# A target ionisation energy among films with (11-20) faces

This search goes through 8 films with (11-20) faces one at a time, calculating the ionisation energy with vdW-DF-cx in SIESTA, until one reaches 5.940 eV within 0.070 eV. The geometries used here come from an earlier relaxation with PBEsol.

For each candidate, the band gap from earlier calculations is as follows:

| candidate | crystal structure | film | band gap (eV) |
|---|---|---|---|
| Ga2PN(11-20) | R3m | 3.5 Å | 2.450 |
| GaInSbAs(11-20) | P3m1 | 6.5 Å | 0.714 |
| Y2SO2(11-20) | P-3m1 | 5.6 Å | 2.068 |
| In5SbP4(11-20) | R3m | 8.5 Å | 1.159 |
| InN(11-20) | wurtzite | 3.5 Å | 1.285 |
| Mg3P2(11-20) | P-3m1 | 12.4 Å | 1.052 |
| LiAlS2(11-20) | R3m | 7.5 Å | 2.488 |
| MgZn2CdS4(11-20) | R3m | 5.9 Å | 2.716 |

Among earlier results for films with (11-20) faces, those with a larger band gap mostly have a higher ionisation energy, which guides the choice here.

The first candidate is In5SbP4(11-20), with an ionisation energy of 4.920 eV.

Since the value falls short, we chose Y2SO2(11-20), with a larger band gap of 2.068 eV, and obtained 3.929 eV.

For Y2SO2(11-20) the value went the wrong way despite the rule of thumb, which shows that the band gap does not decide everything. We carried on. Since the value falls short, we chose MgZn2CdS4(11-20), with a larger band gap of 2.716 eV, and obtained 5.921 eV.

This meets the target of 5.940 eV, so it is the crystal in question.